### Selection of a crystal with a target surface energy from films with (11-20) faces

Which of 9 films with (11-20) faces has a surface energy of 0.5 J/m², within 0.1 J/m²? The candidates are calculated one by one with PBEsol in GPAW. The table below gives, for each candidate, the mean nearest-neighbour distance from earlier calculations.

```json
[
  {"candidate": "MgCdSe2(11-20)", "crystal structure": "R-3m", "film": "5.9 Å", "mean nearest-neighbour distance (Å)": 2.687},
  {"candidate": "NiRuGe4(11-20)", "crystal structure": "R-3m", "film": "4.1 Å", "mean nearest-neighbour distance (Å)": 2.411},
  {"candidate": "ScTaC2(11-20)", "crystal structure": "R-3m", "film": "9.5 Å", "mean nearest-neighbour distance (Å)": 2.132},
  {"candidate": "CaAlSi(11-20)", "crystal structure": "P-6m2", "film": "8.4 Å", "mean nearest-neighbour distance (Å)": 2.669},
  {"candidate": "InAuSe2(11-20)", "crystal structure": "R3m", "film": "6.5 Å", "mean nearest-neighbour distance (Å)": 2.523},
  {"candidate": "AlInS3(11-20)", "crystal structure": "R3c", "film": "6.3 Å", "mean nearest-neighbour distance (Å)": 2.336},
  {"candidate": "NbMoB4(11-20)", "crystal structure": "P6/mmm", "film": "7.7 Å", "mean nearest-neighbour distance (Å)": 1.956},
  {"candidate": "MoC(11-20)", "crystal structure": "WC type", "film": "7.2 Å", "mean nearest-neighbour distance (Å)": 2.101},
  {"candidate": "BaSrZnAs2(11-20)", "crystal structure": "P3m1", "film": "6.6 Å", "mean nearest-neighbour distance (Å)": 2.725}
]
```

In earlier results for films with (11-20) faces, the mean nearest-neighbour distance and the surface energy mostly move in opposite directions: a larger mean nearest-neighbour distance goes with a lower surface energy. This is used to select candidates.

The first crystal calculated is MoC(11-20), with the result 3.7 J/m². With the value too high, MgCdSe2(11-20) is chosen next for its larger mean nearest-neighbour distance of 2.687 Å. Its result is 0.8 J/m². The result lies above the target. Moving to a larger mean nearest-neighbour distance, the next candidate is BaSrZnAs2(11-20), at 2.725 Å, and it gives 0.5 J/m². This identifies the crystal sought, after three runs.